Target: a strain normal to the plane of -0.62 % for Ni4N (Pm-3m), within 0.10 %. The biaxial strain in the (110) plane is varied. Runs use PBEsol in GPAW 26.7.0. Runs are available only at -1, -0.5, +0.5 and +1 %.

Run 1 at -1 % gives 1.21 %.

The value so far is too high. Since a crystal that is stretched in a plane usually gets thinner across it, the next setting is +0.5 %. It gives -0.57 %. This meets the target of -0.62 %. No further runs.